**On the choice of strain along the line at right angles to a shortest lattice vector under uniaxial stress that gives BiSbTe2Se (single layer) a desired film height**

The question here is at which strain along the line at right angles to a shortest lattice vector under uniaxial stress the film height of BiSbTe2Se (single layer) reaches 7.079 Å, within 0.007 Å, and calculations with PET-OMat-S in UPET are used to answer it. Only the settings 0, +1.5, +3 and +4.5 % are open to calculation, which means that the value in question has to be located within this fixed set.

At 0 %, the starting point, the result is 7.170 Å. The search began at an end of the available settings, where the result proved too high. With every remaining option on the opposite side, the natural next step was +1.5 %, and it produced 7.126 Å. On a linear estimate based on the last two runs the target lies at roughly +3.1 %. Of the settings available, +3 % comes closest, and there the result is 7.079 Å. The result falls within the tolerance of the target, and the search is complete after three runs.

The table below summarises the full sequence of runs just described, from the first to the last.

| strain (%) | height (Å) |
|---|---|
| 0 | 7.170 |
| 1.5 | 7.126 |
| 3 | 7.079 |